Which of 15 crystals that contain nitrogen has an effective hole mass of 0.213 mₑ, within 0.050 mₑ? To find out, I calculated the effective hole mass of the candidates one at a time with r2SCAN in VASP. Earlier calculations provide the minimum direct gap for all of the candidates, which I list here.

```
candidate         minimum direct gap (eV)
Mg4Si3GeN8 (P1)                      4.73
Al2GaInN4 (P3m1)                     1.51
Sc2Al3B3N8 (Pm)                      2.59
ScAl3N4 (Pm)                         4.25
ZnGe2SnN4 (Cm)                       1.07
YInN2 (I4_1/amd)                     1.80
ScGa5N6 (P-4m2)                      2.32
Cd4Si3GeN8 (P1)                      2.30
YAl3N4 (Pm-3m)                       2.21
Al3P2N (P3m1)                        0.59
RbTaN2 (R-3m)                        2.10
YAl3N4 (P-43m)                       3.72
TaNb3N4 (Cm)                         0.83
YSc2N3 (P2_1/m)                      0.42
GaInN2 (P-4m2)                       0.64
```

In earlier results for crystals that contain nitrogen, the minimum direct gaps and effective hole masses mostly rise together, a larger minimum direct gap going with a larger effective hole mass. I used this when choosing among the candidates.

The search began with Cd4Si3GeN8, which gave 1.057 mₑ. This value is too high. A smaller minimum direct gap was called for, so I chose TaNb3N4, at 0.83 eV, which gave 0.187 mₑ. That result identifies the crystal I was looking for, and no further candidates were examined.